**Tuning the band gap of CdSnO3 (R-3) by biaxial strain in the (11-20) plane**

This brief looks for the biaxial strain in the (11-20) plane at which CdSnO3 (R-3) has a band gap of 1.034 eV, to within 0.010 eV. The calculations use PBEsol and are run with VASP. For reference, the available settings are 0, +1.5, +3 and +4.5 %, and no others.

At +4.5 %, the first calculation yields 0.797 eV.

Since the first run already used the outermost setting and fell short, only one side of the range is left to try. With +1.5 %, the value comes out at 0.968 eV.

From the last two runs, a linear estimate gives roughly +0.3 %. The next run is at 0 %, the nearest available setting, with a result of 1.040 eV.

The result meets the target within the tolerance, which ends the search after three runs.